Among 11 crystals of space group Pa-3, the workflow seeks one with a bulk modulus within 2 GPa of 95 GPa, calculating the bulk modulus with LDA in CP2K for one candidate at a time. The volume per atom of every candidate is known from earlier calculations and is listed below.

| candidate | volume per atom (Å³) |
|---|---|
| CdSe2 | 23.564 |
| HgSe2 | 24.440 |
| GeS2 | 17.191 |
| SnO2 | 10.773 |
| NiTe2 | 20.901 |
| ZrSe2 | 23.113 |
| InAs | 25.064 |
| GaAs | 20.397 |
| AlAs | 20.450 |
| ZnSe2 | 19.872 |
| AlSb | 25.866 |

Earlier results for crystals of space group Pa-3 indicate that those with a larger volume per atom mostly have a lower bulk modulus, and the search uses this.

1. The first candidate is HgSe2, with a bulk modulus of 60 GPa.
2. This is too low, so the next candidate has a smaller volume per atom: NiTe2, with 20.901 Å³. It gives 97 GPa.

The search stops here, since this crystal matches 95 GPa.